Target: a Fermi velocity of 7.684 ×10⁵ m/s for Zr2NO (R-3m), within 0.020 ×10⁵ m/s, set by pressure. Runs use PBEsol in Quantum ESPRESSO. Calculations are available only at 0, 2.5, 5, 7.5 and 10 GPa.

A first run at 0 GPa yields 7.235 ×10⁵ m/s. The first run sat at one end of the settings and fell short of the target. Only one side is left to search, so 5 GPa comes next, with 7.510 ×10⁵ m/s. By a straight line through the last two results, the target lies at about 8.2 GPa. Run at the nearest setting, 7.5 GPa: 7.628 ×10⁵ m/s. The last step fell short in the right direction, so 10 GPa, further on, comes next: 7.739 ×10⁵ m/s. Between the neighbouring settings 7.5 GPa and 10 GPa, the results pass the target 7.684 ×10⁵ m/s without either coming within the tolerance. Setting 10 GPa comes closest, with 7.739 ×10⁵ m/s. By linear interpolation the target would be reached at about 8.8 GPa.